Among 10 crystals that contain magnesium, which one has a density of 4.651 g/cm³, to within 0.070 g/cm³? Candidates are calculated one after the other with PBE+D3(BJ)+U in VASP 6.6.1.

For all candidates, the mean atomic mass is available in advance. The values are as follows.

```
candidate,structure,mean atomic mass (u)
RbMg2AsS,I-4m2,48.2
MgZnSeS,P3m1,50.2
MgSnO2,P4mm,43.8
MgZn3Cd2Se3S3,P31m,64.9
MgZn3Cd2Se6,P31m,76.6
MgZnSe2,P3m1,61.9
Mg4Se3S,P-43m,45.8
Mg2Zn3CdSe6,P31m,69.2
Mg2Zn3CdSe3S3,P31m,57.5
MgZn2CdS4,P3m1,49.5
```

Among crystals that contain magnesium, a higher mean atomic mass has mostly been found together with a higher density in earlier results, and the search is directed accordingly.

For MgSnO2, the first crystal considered, the calculation gives 4.259 g/cm³.

Being below the target, this result points to a crystal with a higher mean atomic mass. MgZn2CdS4, whose mean atomic mass is 49.5 u, gives 3.900 g/cm³.

Against the expected trend, MgZn2CdS4 lies further from the target than before. The mean atomic mass evidently does not determine the result alone, and the search proceeds. Being below the target, this result points to a crystal with a higher mean atomic mass. MgZnSe2, whose mean atomic mass is 61.9 u, gives 4.277 g/cm³.

A linear estimate from the two most recent results puts the target near a mean atomic mass of 74.2 u. The nearest remaining candidate is MgZn3Cd2Se6 (76.6 u), which yields 5.110 g/cm³.

On a linear estimate from the last two results, the target corresponds to a mean atomic mass of about 68.5 u. The candidate nearest to this is Mg2Zn3CdSe6, at 69.2 u, and the calculation gives 4.703 g/cm³.

This crystal meets the criterion, and no further candidates need to be examined.